The aim of this part of the work was to locate the uniaxial strain along z for which the energy above the undeformed crystal of TiO2 (anatase) equals 2.3 meV/atom within a tolerance of 0.3 meV/atom. The calculations were carried out with LDA in the unnamed plane-wave code. Since runs are possible only at -3, -2.4, -1.8, -1.2 and −0.6 %, the answer is restricted to these values.

An initial calculation at −2.4 % yields 4.0 meV/atom. It is known that the energy rises as the crystal is deformed further. As the current result was too high, this pointed to −1.8 % as the next setting, and the run there gave 2.3 meV/atom. This value lies within the tolerance, so the search was complete after two runs.